Which biaxial strain in the (001) plane brings the in-plane stress of CsRbLi4Cl6 (C2/m) to -0.5 GPa, within 0.1 GPa? SevenNet-l3i5 calculations in SevenNet are made at several settings to find out. The available settings are limited to -1, -0.5, +0.5 and +1 %.

The first run, at +0.5 %, gives 0.2 GPa.
It is known that more stretching needs more tensile stress. The value so far being too high, -1 % was chosen next and gave -0.5 GPa.
The target of -0.5 GPa is met within the tolerance, and the search is complete.